### Looking for the right density among crystals that contain silicon

Goal: find, among 8 crystals that contain silicon, a crystal with a density of 6.30 g/cm³, within 0.20 g/cm³. We run PBE in VASP on one candidate at a time. The table below gives the mean atomic mass for all candidates, known in advance.

| candidate | mean atomic mass (u) |
|---|---|
| TiSi6 (P6/mmm) | 30.91 |
| TaSi (P6_3/mmc) | 104.52 |
| Ni3Si (Cu3Au type) | 51.04 |
| HfSiO4 (P2/c) | 45.10 |
| Ti2TaSi3 (P6/mmm) | 60.16 |
| PrBe3Si (R-3m) | 39.21 |
| Si5N (P3m1) | 25.74 |
| BaY3Si (R-3m) | 86.43 |

Looking at earlier results for crystals that contain silicon, we see that a higher mean atomic mass usually comes with a higher density. That tells us where to look.

Starting with PrBe3Si, the result is 3.76 g/cm³. This is too low. A crystal with a higher mean atomic mass is next. This is Ti2TaSi3, with a mean atomic mass of 60.16 u. It gives 6.41 g/cm³. This crystal fits, and the search ends after two runs.